Aim: find the biaxial strain in the (0001) plane at which Cu2BiSb (P-6m2) has a density of 9.183 g/cm³, within 0.010 g/cm³. The runs use PBE in VASP. Only -3, -2, -1 and 0 % are on offer as run settings.

Starting at 0 %, the result is 9.098 g/cm³.

−1 % was chosen next because stretching a crystal usually lowers its density and the last value was too low. It comes out at 9.188 g/cm³.

This meets the target of 9.183 g/cm³ to within the tolerance, and the search ends.

Exactly 9.183 g/cm³ would fall at about −0.94 %, interpolating between the runs.